Here we search 9 crystals that contain phosphorus for one with a minimum direct gap of 6.3 eV, with a tolerance of 0.2 eV. Each step is a revTPSS calculation in VASP 6.6.1 for a single candidate. Before these calculations, the crystal structures had been relaxed with a different method, r2SCAN. We already have the mean atomic mass for all the candidates, as listed here.

<table>
<tr><th>candidate</th><th>mean atomic mass (u)</th></tr>
<tr><td>Ag3PO4 (R3c)</td><td>52.32</td></tr>
<tr><td>Al3In2P5 (R3m)</td><td>46.55</td></tr>
<tr><td>GaPO4 (I-4)</td><td>27.45</td></tr>
<tr><td>BPO4 (I-4)</td><td>17.63</td></tr>
<tr><td>Y2BeP2S (P-6m2)</td><td>46.81</td></tr>
<tr><td>AlPO4 (I-4)</td><td>20.33</td></tr>
<tr><td>Al4SbAsP2 (R3m)</td><td>45.82</td></tr>
<tr><td>Si2PN3 (P2_1)</td><td>21.53</td></tr>
<tr><td>Na3P (P6_3/mmc)</td><td>24.99</td></tr>
</table>

Earlier results tell us something helpful about crystals that contain phosphorus: those with a higher mean atomic mass mostly have a smaller minimum direct gap. We let this guide the search. Starting with Al4SbAsP2, we get a minimum direct gap of 0.9 eV. We are below the target, so we go to BPO4, whose mean atomic mass of 17.63 u is lower. This gives 8.0 eV. A linear estimate from the last two results suggests a mean atomic mass of about 24.38 u. Among the crystals still left, Na3P is nearest, at 24.99 u. Its result is 0.6 eV. From a linear estimate through the last two points, the target lay near a mean atomic mass of 19.32 u. The nearest candidate left was AlPO4, with 20.33 u. Its result was 6.2 eV. We are now close enough to the target of 6.3 eV, and this crystal is the one we wanted.